### Finding the share of Ge replaced by Pb for a target density in Ge3SnSe2S2 (Pm)

The question is at which share of Ge replaced by Pb the density of Ge3SnSe2S2 (Pm) reaches 6.8 g/cm³, within 0.1 g/cm³. Calculations with PBEsol in GPAW 26.7.0 answer it. Runs can be carried out at 0, 33.3, 66.7 and 100 % and at no other settings.

The first setting tried is 100 %. The calculation gives 7.5 g/cm³. With the starting setting at the edge of what is available and its result above the target, the search can only proceed in one direction. It moves to 66.7 %, where the calculation returns 6.8 g/cm³. The result falls inside the tolerance. The search is complete.